This section determines the share of Ge replaced by Si at which the lattice parameter a of Ge (diamond) reaches 5.72 Å, within 0.01 Å. The answer is obtained from MACE-MPA-0 calculations in MACE 0.3.16. The available runs are restricted to the settings 0, 12.5, 62.5, 75 and 100 %.

A first calculation at 12.5 % gives 5.68 Å. The result lies below the target. To establish the direction, a second calculation is carried out at 75 %, which yields 5.52 Å. The direction of the last step was wrong. A run at 0 %, on the other side, gives 5.72 Å. The value is within the tolerance of the target, so the search stops here, after three runs in total.